The task is to locate the share of Sn replaced by Pb at which CoSn2 (I4/mcm) reaches a density of 11.00 g/cm³, with a tolerance of 0.20 g/cm³. Calculations were done with r2SCAN in the unnamed code. Runs are available only at 0, 25, 50, 75 and 100 %.

First, at 25 %: 10.10 g/cm³. That is too low, and one run does not show which way to go. A second run at 50 % gives 11.01 g/cm³. That is within tolerance of the target, so the search stops here. Between the runs, interpolation puts exactly 11.00 g/cm³ at about 49.7 %.